Strain along [0001] under uniaxial stress required for a chosen volume per atom in ZnS (P6_3mc)

We looked for the strain along [0001] under uniaxial stress that brings the volume per atom of ZnS (P6_3mc) to 18.778 Å³ (tolerance 0.020 Å³), calculating with PET-OMAD-S in UPET 0.3.1. The settings open to us are limited to -4.5, -3, -1.5 and 0 %.

At 0 % the result is 19.224 Å³. Stretching a crystal usually gives it more volume, as is well established. With the value too high, the search moves to -1.5 % and obtains 19.075 Å³. Linearly, the target should lie near -4.5 %. The closest setting available is -4.5 %, and it gives 18.785 Å³. That is within the tolerance of the target, so the search stops here.